This problem asks for the biaxial strain in the (10-10) plane that brings the band gap of Al2GaInO6 (R3) to 3.075 eV, within 0.008 eV. Each run is a PBE calculation in Quantum ESPRESSO. The settings for which runs can be made are limited to -3, -2, -1 and 0 %. Values between or beyond these cannot be calculated.

At 0 %, the first calculation yields 2.962 eV.

The first run, at the extreme setting, gave a value that was too low, which leaves only one direction open. The run at -1 % comes next and yields 3.030 eV.

A straight line through the last two runs reaches the target at about -1.7 %. The nearest available setting is -2 %, which gives 3.080 eV.

The target is thus met within the tolerance, and the search concludes after three runs.